Tuning the lattice parameter c of SrCaSn2O6 (P4/mmm) by pressure

Which pressure gives SrCaSn2O6 (P4/mmm) a lattice parameter c of 8.037 Å, within 0.005 Å? Runs with PBEsol in VASP settle it. The search is limited to 0, 1.5, 3 and 6 GPa, as runs at other settings are not possible.

First run: 6 GPa, result 7.992 Å. 3 GPa comes next, because pressure usually shortens the lattice parameters and the value so far is too low. It gives 8.037 Å. The result lies within the tolerance, so no further run is needed.